The task is to find the biaxial strain in the (110) plane at which the volume per atom of AlAs (zinc blende) reaches 21.12 Å³, within 0.03 Å³. Each run is a GFN1-xTB calculation in tblite. The workflow accepts -2.4, -1.6, -0.8 and 0 % as settings and no others.

A first calculation at −0.8 % gives 21.51 Å³. The current value is too high. Since stretching a crystal usually gives it more volume, the next run uses −1.6 %, which gives 21.32 Å³. A straight line through the last two runs reaches the target at about −2.44 %. The nearest available setting is −2.4 %, which gives 21.14 Å³. The result matches the target 21.12 Å³ within the tolerance, so no further runs are needed.